## Which biaxial strain in the (0001) plane gives the wanted density for GeSeS (P-3m1)

This search looks for the biaxial strain in the (0001) plane that gives GeSeS (P-3m1) a density of 4.95 g/cm³. The tolerance is 0.01 g/cm³. Each run uses PBE+D3(BJ) in GPAW 26.7.0. The search is limited to -0.75, 0, +0.75 and +1.5 %. Runs cannot be made at any other setting.

A first calculation at 0 % gives 4.91 g/cm³.

The value so far is too low. It is known that stretching a crystal usually lowers its density. The next setting is therefore -0.75 %. It gives 4.95 g/cm³. The target is met. The search ends here, after two runs.